Using r2SCAN in VASP, we look for the biaxial strain in the (010) plane that brings the density of Cu6SeS5 (Cm) to 5.04 g/cm³, allowing a tolerance of 0.01 g/cm³. It should be kept in mind that the calculations were restricted to -2.4, -1.6, -0.8 and 0 %.

We begin at 0 %, where the calculation yields 5.00 g/cm³. The current value is too low, and the physics offers a clear guide here: stretching a crystal usually lowers its density. Following this, the search turns to -1.6 %, where the value is 5.09 g/cm³.

Fitting a straight line to the last two results gives an estimate of about -0.71 %. The nearest available choice is -0.8 %, where the calculation returns 5.05 g/cm³. That result is close enough to the target, so no further runs are needed. In total the search took three runs.